I searched 11 films that contain indium for one with a surface energy of 0.353 J/m², allowing 0.020 J/m² either way. The surface energy of each candidate came from a separate PET-MAD-S 1.6 calculation in UPET 0.3.1. We already have the mean nearest-neighbour distance of each candidate from previous calculations. They are:

| candidate | crystal structure | film | mean nearest-neighbour distance (Å) |
|---|---|---|---|
| AlIn2Sb3(11-20) | P3m1 | 4.5 Å | 2.71 |
| AlIn2Sb2As(11-20) | P3m1 | 6.6 Å | 2.65 |
| Al2Ga2InAs5(11-20) | R3m | 4.1 Å | 2.42 |
| InTl(10-10) | R-3m | 7.0 Å | 3.30 |
| AlInP2(11-20) | R3m | 10.0 Å | 2.39 |
| GaInSbP(11-20) | R3m | 6.4 Å | 2.50 |
| In4Cu(110) | Ccce | 10.9 Å | 2.63 |
| In2MoO6(001) | P4_2/mnm | 4.8 Å | 1.96 |
| In2CdSe4(101) | I-42m | 10.6 Å | 2.54 |
| La2InNi2(100) | P4/mbm | 7.5 Å | 2.62 |
| LiIn(110) | CsCl type | 14.2 Å | 2.98 |

Earlier results for films that contain indium show that those with a larger mean nearest-neighbour distance mostly have a lower surface energy. That gives a sensible way to choose which candidate to try.

For the first run I took LiIn(110), and the result is 0.496 J/m². The value is too high. Going to a larger mean nearest-neighbour distance leads to InTl(10-10) at 3.30 Å, which gives 0.340 J/m². This crystal is the answer, since its result is within the tolerance of the target.